For GaAlP2 (P-4m2), the task is to tune the biaxial strain in the (110) plane until the mean nearest-neighbour distance is 2.3707 Å, within 0.0020 Å. Each setting is calculated with PW91 in ABINIT 10.8.3. We can run the calculation at -1.2, 0, +1.2 and +2.4 %, but not at settings between these values.

Our first calculation was done at +2.4 %. It gives 2.4033 Å. Our current value was too high. Physics helps here: stretching a crystal usually moves its atoms apart. That fixes the side of the next setting, 0 %, and the run there gave 2.3823 Å. A straight line through the last two runs reaches the target at about -1.3 %. The nearest setting available is -1.2 %, and it gives 2.3718 Å. This lies close enough to the target value of 2.3707 Å, so no further runs are needed.